At which biaxial strain in the (001) plane does MnNi3 (Cu3Au type) have a Fermi velocity of 2.593 ×10⁵ m/s? A deviation of up to 0.007 ×10⁵ m/s is accepted. The search uses PBE calculations run in VASP. No runs can be made at settings other than -2.25, -1.5, -0.75 and 0 %.

The search starts at 0 %. The result is 2.634 ×10⁵ m/s. Run 1 used the outermost setting. The value was above the target. Settings past this end do not exist. The search therefore continues inward with -1.5 %. This run gives 2.572 ×10⁵ m/s. Drawing a straight line through the last two runs puts the target at about -0.99 %. The run is made at -0.75 %, as close as possible. It gives 2.605 ×10⁵ m/s. Between -1.5 % and -0.75 % there is no further setting. Their results enclose the target of 2.593 ×10⁵ m/s. Each result is outside the tolerance. The nearest is -0.75 %. It gives 2.605 ×10⁵ m/s. The target would be reached at about -1.02 % on a straight line.